Protocol: finding a chosen maximum zone-centre phonon frequency without LO shift within a set of crystals that contain tungsten

Target: a maximum zone-centre phonon frequency without LO shift of 840.5 cm⁻¹, within 30.0 cm⁻¹, among 15 crystals that contain tungsten. Method: PBE in CP2K, one candidate per run.

Known values of the mean atomic mass for the candidates are as follows.

| candidate | structure | mean atomic mass (u) |
|---|---|---|
| WMoSe6 | P4mm | 94.20 |
| CuWO3 | cubic perovskite | 59.08 |
| WMoN2 | P-3m1 | 76.95 |
| TiW | Cmmm | 115.85 |
| TiTaW2 | Pmmm | 149.12 |
| WSi3O8 | Cmmm | 33.01 |
| AlW | WC type | 105.41 |
| WSe3 | ReO3 type | 105.19 |
| NbW5 | Cmmm | 168.68 |
| NbW | Cmmm | 138.37 |
| WC | zinc blende | 97.93 |
| ZrWTe8 | P422 | 129.59 |
| Al3W | I4/mmm | 66.20 |
| TaAl6W | P4/mmm | 65.84 |
| WMoO6 | P4mm | 46.97 |

For crystals that contain tungsten, earlier results suggest that the mean atomic mass and the maximum zone-centre phonon frequency without LO shift mostly move in opposite directions. Candidates with a higher mean atomic mass are therefore expected to have a lower maximum zone-centre phonon frequency without LO shift. Starting with AlW, the calculated maximum zone-centre phonon frequency without LO shift is 366.6 cm⁻¹. The result lies below the target, which points to a lower mean atomic mass. The next candidate is WSi3O8, with 33.01 u, and it gives 859.9 cm⁻¹. The deviation is within the tolerance. The crystal sought has therefore been found after two runs.